## Finding a crystal with a given mean nearest-neighbour distance among crystals that contain nitrogen

Here is our question. Which of 13 crystals that contain nitrogen has a mean nearest-neighbour distance of 2.0848 Å, within 0.0200 Å? We calculate the mean nearest-neighbour distance for one candidate at a time, using PET-OMAD-S in UPET. The table below lists the mean atomic mass of every candidate. These values are already known.

```
candidate   structure  mean atomic mass (u)
TaWMoN3          P3m1                 83.79
ScAlN2           P3m1                 24.99
AlIn5N6            Cm                 57.09
In3BN4             Pm                 51.41
Nb2CN          I4/mmm                 52.96
AlGaIn2N4       P-42m                 47.80
ZnPCN            Fdd2                 30.59
MgSi2SnN4          Cm                 31.90
Ta2Nb2C3N        Cmm2                 74.72
Hf5TiN6        P4/mmm                 85.36
Ti2NbCN2         I4mm                 38.11
Y2ScAlN4         P2/m                 38.22
Al2In3AsN4        R3m                 52.94
```

Here is a useful pattern from earlier results. Among crystals that contain nitrogen, the mean nearest-neighbour distance is mostly larger when the mean atomic mass is higher. This guides the search.

We start with Ta2Nb2C3N. The calculation gives 2.2333 Å. The target is lower than this. We move to a crystal with a lower mean atomic mass. That is AlIn5N6, at 57.09 u. The result is 2.0656 Å. This crystal fits. The search is over.